Effect of pressure on the mean nearest-neighbour distance of V5CN4 (R-3m)

The pressure is varied until the calculated mean nearest-neighbour distance of V5CN4 (R-3m) comes within 0.0008 Å of 2.0344 Å. All runs use r2SCAN in the unnamed plane-wave code. The admissible settings for a run are limited to 0, 3, 6 and 9 GPa.

Starting at 0 GPa, the calculation gives 2.0396 Å.
At this stage the result was too high. It is known that pressure usually brings the atoms closer together. Accordingly, the search moved to 3 GPa, where the calculated value was 2.0341 Å.
As this is within the tolerance of the target value, no further runs were made. The search required two runs.
By interpolation between the calculated points, the setting for exactly 2.0344 Å is about 2.84 GPa.